**Lattice parameter c of Ta2O5 (Cmmm) as a function of pressure**

Problem: at which pressure does the lattice parameter c of Ta2O5 (Cmmm) reach 3.863 Å, within 0.001 Å? Calculations with PBEsol in Quantum ESPRESSO answer this. Runs can be carried out at 0, 1.5, 3, 4.5 and 6 GPa and at no other setting.

A first calculation at 6 GPa returns 3.837 Å. The value so far is too low. Since pressure usually shortens the lattice parameters, the next run uses 3 GPa. It gives 3.850 Å.

Fitting a straight line to the last two runs gives roughly 0.0 GPa. The closest setting is 0 GPa, where the value is 3.863 Å. The result lies within the tolerance, and the search stops here, after three runs.